The task is to identify which of 10 crystals of space group Cm has a density within 0.300 g/cm³ of 9.369 g/cm³, calculating the density with PBE in VASP for one candidate at a time. The following table gives the known mean atomic mass of every candidate.

| candidate | mean atomic mass (u) |
|---|---|
| Ga2Ge2Te5 | 103 |
| AlGa2As3 | 65 |
| Hf3NbC2N2 | 85 |
| AlIn3P4 | 62 |
| AlGa3Bi2As2 | 100 |
| Al6SbAsP4 | 40 |
| YScGa2N4 | 41 |
| ScGa2InO6 | 40 |
| ZrTa2Co8Ir | 93 |
| Al2Ga2AsN3 | 39 |

Earlier results show a trend for crystals of space group Cm. Those whose mean atomic mass is higher mostly have a higher density, and this guides the selection. We start with ZrTa2Co8Ir: 12.209 g/cm³. Too high. Next is AlGa2As3, whose mean atomic mass is lower at 65 u. Result: 4.573 g/cm³. Linear estimate from the last two results: a mean atomic mass of about 83 u. Nearest remaining candidate: Hf3NbC2N2 (85 u). Result: 11.922 g/cm³. Based on the results so far and the search rule, the wanted crystal should have a mean atomic mass between 65 u and 85 u. None of the untried candidates lies in this range. The closest result was that of Hf3NbC2N2, at 11.922 g/cm³.